The question here is at which share of Zn replaced by In the distance to the site's neighbours of Zn4SeS3 (Pm) reaches 2.59 Å, within 0.01 Å. We answer it with PET-OMat-S+D3(BJ) calculations in UPET. Keep in mind that runs are possible only at 0, 6.25, 12.5 and 25 %, and at no other setting.

Starting at 0 %, we get 2.35 Å. Starting at the edge of the available settings gave a value below what we want. Nothing lies past that edge, so the search can only continue inward, with 6.25 %. That run gives 2.50 Å.

From the last two runs, a linear estimate says about 10.0 %. We go to 12.5 %, as close as we can get, and the result is 2.59 Å. Close enough, so no further runs are needed.